At which pressure does CoNiRuSi6 (Imm2) have a lattice parameter c of 11.2972 Å? We accept a deviation of 0.0090 Å. The calculations use PBEsol in VASP. Only the settings 0, 3, 6 and 9 GPa can be used for the runs.

We start at 0 GPa. The result is 11.4794 Å. The current value is too high. Because pressure usually shortens the lattice parameters, the next setting is 6 GPa. This run gives 11.3514 Å. A straight line through the last two runs reaches the target at about 8.5 GPa. The nearest available setting is 9 GPa. It gives 11.2966 Å. That meets the target of 11.2972 Å. No more runs are needed.